**Selecting from films that contain bismuth by ionisation energy**

The task: find which of 10 films that contain bismuth reaches an ionisation energy of 5.852 eV, within 0.100 eV, calculating one candidate at a time with HSE06 in the unnamed plane-wave code. All structures had first been relaxed, using r2SCAN.

Earlier calculations give the band gap of each candidate:

```
candidate         crystal structure    film  band gap (eV)
Sc2BiP(11-20)              P6_3/mmc   3.8 Å            1.4
LaNiBi(110)            half-Heusler  11.7 Å            0.4
BiAsSe(110)                    Pnma   8.7 Å            1.4
InBiS2(010)                  P2_1/m  11.1 Å            0.9
MoBiF6(10-10)                   R-3   4.9 Å            3.2
Ga4CdBi4S(010)                  R3m   8.9 Å            1.0
Sr2Ca2BiSbO(100)               I4mm   4.8 Å            1.0
In3BiS6(010)                 P2_1/m   3.9 Å            2.8
Ba2FeBiO6(110)                Fm-3m   5.8 Å            2.3
Na3Bi(110)                    Fm-3m  10.8 Å            0.2
```

Among films that contain bismuth, a larger band gap mostly goes with a higher ionisation energy, according to earlier results. The search uses this.

The first result, for MoBiF6(10-10), is 6.337 eV. This is above the target. A candidate with a smaller band gap should help, and In3BiS6(010) has one, at 2.8 eV. Its result is 6.766 eV. In3BiS6(010) does not follow the rule of thumb: its result is further from the target. Other factors besides the band gap play a part, and the search continues. As the value exceeds the target, a candidate with a smaller band gap is chosen, namely Sc2BiP(11-20) (1.4 eV), which yields 5.838 eV. Being close enough to 5.852 eV, this crystal ends the search.